Which of 12 crystals that contain strontium has a formation energy of -1.0087 eV/atom, within 0.1000 eV/atom? Candidates are calculated one after another with LDA in VASP 6.6.1. From previous calculations, the mean nearest-neighbour distance is available for each candidate. These values are given below.

```
candidate   structure  mean nearest-neighbour distance (Å)
SrHf2SnO6        Amm2                                2.083
Sr2NbGaO6      P4/mmm                                2.080
Sr3W2O9          R-3c                                2.046
SrTiO3         I4/mcm                                2.068
SrZrHfPbO6      F-43m                                2.208
Sr2LuNbO6      P4/mmm                                2.141
SrHfPt2          Amm2                                2.755
SrAg2Sn2       I4/mmm                                2.881
BaSrZrHfO6       Pmmm                                2.220
SrPbH4          P-6m2                                2.397
BaSr2O3          Cmcm                                2.516
SrNbPS6          P312                                2.331
```

For crystals that contain strontium, earlier calculations indicate that the formation energy is mostly higher where the mean nearest-neighbour distance is larger. Candidates are selected with this in mind. First, Sr2LuNbO6 is calculated. Its formation energy is -3.4425 eV/atom. Too low. A larger mean nearest-neighbour distance is chosen next, that of SrHfPt2 (2.755 Å), which yields -0.7274 eV/atom. Too high. A smaller mean nearest-neighbour distance is chosen next, that of BaSr2O3 (2.516 Å), which yields -2.9855 eV/atom. No crystal meeting the target of -1.0087 eV/atom was found. The results and the search rule place the required mean nearest-neighbour distance in the interval from 2.516 Å to 2.755 Å, and this interval is not reached by any candidate not yet computed. The result closest to it was that of SrHfPt2, with -0.7274 eV/atom.